**A target mean nearest-neighbour distance among crystals that contain aluminium**

The target is a mean nearest-neighbour distance of 2.84 Å, within 0.02 Å. The candidates are 12 crystals that contain aluminium. Each is calculated in turn with PBEsol in Quantum ESPRESSO 7.5. For every candidate, the mean atomic mass is already known. It is listed below.

| candidate | mean atomic mass (u) |
|---|---|
| HfAlAu2 (Heusler) | 149.9 |
| Al4SbAs2P (I-4) | 51.3 |
| Al2GeSe (I-42d) | 51.4 |
| Al4P3N (P-43m) | 26.9 |
| AlCuO2 (Pna2_1) | 30.6 |
| ZnAlAsSe (R3m) | 61.6 |
| Be2AlGaIr4 (R-3m) | 110.5 |
| La3Al2FeO9 (P4/mmm) | 44.7 |
| Zn2Al2GaInO8 (C2/m) | 35.5 |
| Ta5AlSiC3 (R3m) | 99.6 |
| Al2Ni2Cu3 (R3m) | 51.7 |
| Al2CuRh (P4/mmm) | 55.1 |

Among crystals that contain aluminium, a higher mean atomic mass mostly goes with a larger mean nearest-neighbour distance. Earlier results show this. We use it to pick the next candidate. First candidate: Al4SbAs2P, with a mean nearest-neighbour distance of 2.44 Å. The value falls short of the target. We pick a higher mean atomic mass. Ta5AlSiC3 has 99.6 u and yields 2.29 Å. Ta5AlSiC3 breaks the rule of thumb. Its result moved away from the target. The mean atomic mass does not settle the matter alone. We keep searching. To bring the value up, I pick HfAlAu2, with a higher mean atomic mass (149.9 u), and get 2.83 Å. This crystal is the one we were looking for. The search ends.